**Looking through crystals of space group P6_3/mmc for a set value of density**

The question is which of 8 crystals of space group P6_3/mmc has a density of 3.45 g/cm³, to within 0.60 g/cm³. The density is calculated for one candidate at a time with BLYP+D4 in VASP. The mean atomic mass is available for all the candidates, as follows.

```
candidate  mean atomic mass (u)
BN                        12.41
Re                       186.21
MoTe2                    117.05
Co                        58.93
MoSe2                     84.63
C                         12.01
Re2C                     128.14
Ge                        72.63
```

Among crystals of space group P6_3/mmc, a higher mean atomic mass has mostly gone with a higher density in earlier results. The search uses this as a guide.

The calculation for MoSe2, the first candidate, gives 6.88 g/cm³. Above target, hence a candidate with a lower mean atomic mass: Co, with 58.93 u, giving 9.12 g/cm³. With Co the value moved away from the target rather than towards it, which shows that mean atomic mass is not the whole story. The search continues. As the result is above the target, the next candidate should have a lower mean atomic mass. C, at 12.01 u, comes out at 3.51 g/cm³. This crystal is the one sought, and the search ends.